Determination of the biaxial strain in the (10-10) plane at which LuAl2GaO6 (R3) attains a specified band gap

This entry determines, by calculations with PBE in VASP 6.6.1, the biaxial strain in the (10-10) plane that brings the band gap of LuAl2GaO6 (R3) to 3.60 eV within 0.03 eV. Results can be obtained at -1.2, 0, +1.2 and +2.4 % and at no other setting.

A first run at 0 % gives 3.79 eV. This is too high, and a single run cannot show which way to move, so a second run is made at −1.2 %. It gives 3.93 eV. A linear estimate from the last two results places the target near +1.6 %. The closest setting that can be used is +1.2 %, which yields 3.59 eV. The result meets the target within the tolerance, and the search stops here, after three runs.

All runs are summarised in the table below, in chronological order.

```
strain (%)  band gap (eV)
0                    3.79
−1.2                 3.93
1.2                  3.59
```